Which biaxial strain in the (001) plane gives SrHf2PbO6 (Pmm2) the wanted mean nearest-neighbour distance

Using MACE-MPA-0 in MACE, I searched for the biaxial strain in the (001) plane at which SrHf2PbO6 (Pmm2) has a mean nearest-neighbour distance of 2.15 Å, to within 0.01 Å. The available runs cover -3, -1.5, 0, +1.5 and +3 % and nothing in between.

Starting at 0 %, I obtain 2.17 Å. With the value too high, I used what is known from physics: stretching a crystal usually moves its atoms apart. That pointed me to -3 %, and the run gave 2.13 Å. A straight line through the last two runs reaches the target at about -1.5 %. The nearest setting available is -1.5 %, which gives 2.15 Å. This result meets the target within the tolerance, and three runs were enough.